## A search of crystals of space group P3m1 by longitudinal speed of sound

I used MACE-MPA-0 in MACE to find which of 16 crystals of space group P3m1 reaches a longitudinal speed of sound of 5.4 km/s. The tolerance was 0.1 km/s, and each run covered one candidate. Earlier calculations give the mean nearest-neighbour distance of each candidate. Here they are:

<table>
<tr><th>candidate</th><th>mean nearest-neighbour distance (Å)</th></tr>
<tr><td>CdCu5O6</td><td>1.982</td></tr>
<tr><td>AlGaInP3</td><td>2.412</td></tr>
<tr><td>SiSn3Pb2</td><td>2.753</td></tr>
<tr><td>CoPdGe</td><td>2.475</td></tr>
<tr><td>Cu3Au3Sn5Sb</td><td>2.713</td></tr>
<tr><td>ZnCdHgSe3</td><td>2.594</td></tr>
<tr><td>Cd2Hg2SeS3</td><td>2.604</td></tr>
<tr><td>Al3CoAg</td><td>2.481</td></tr>
<tr><td>Sr3ZrTiRuO9</td><td>2.139</td></tr>
<tr><td>Ni6Ru2Si3Ge</td><td>2.395</td></tr>
<tr><td>NiRhRu2</td><td>2.597</td></tr>
<tr><td>TiMnAsP</td><td>2.447</td></tr>
<tr><td>Al3SbAsP</td><td>2.457</td></tr>
<tr><td>V2Si3C5</td><td>1.912</td></tr>
<tr><td>MgZn2CdO4</td><td>2.019</td></tr>
<tr><td>AlGaBP3</td><td>2.180</td></tr>
</table>

Among crystals of space group P3m1, a larger mean nearest-neighbour distance mostly goes with a lower longitudinal speed of sound. That is what earlier results show. It guided my choice here.

The first candidate is SiSn3Pb2. Its longitudinal speed of sound comes out as 2.8 km/s. The result is below the target. I moved to a crystal with a smaller mean nearest-neighbour distance, Ni6Ru2Si3Ge with 2.395 Å. It comes out at 5.4 km/s. That settles it, after two runs in total.